### Finding the pressure that gives TiCoSb (half-Heusler) the wanted volume per atom

Problem: at which pressure does the volume per atom of TiCoSb (half-Heusler) reach 16.202 Å³, to within 0.030 Å³? We answer this with r2SCAN+rVV10 calculations in VASP 6.6.1. Keep in mind that calculations are available only at 0, 2, 4 and 6 GPa, so the answer has to be one of these settings.

The first run, at 0 GPa, gives 16.614 Å³. So far the result is too high. Recall that pressure lowers the volume per atom. Following that, we try 2 GPa next and obtain 16.410 Å³. From the last two runs, a linear estimate gives roughly 4.0 GPa. The closest available choice is 4 GPa, where we find 16.222 Å³. That is within the tolerance, which ends the search after three runs.

The following table gathers every run from the steps above, in the order they were made.

| pressure (GPa) | volume per atom (Å³) |
|---|---|
| 0 | 16.614 |
| 2 | 16.410 |
| 4 | 16.222 |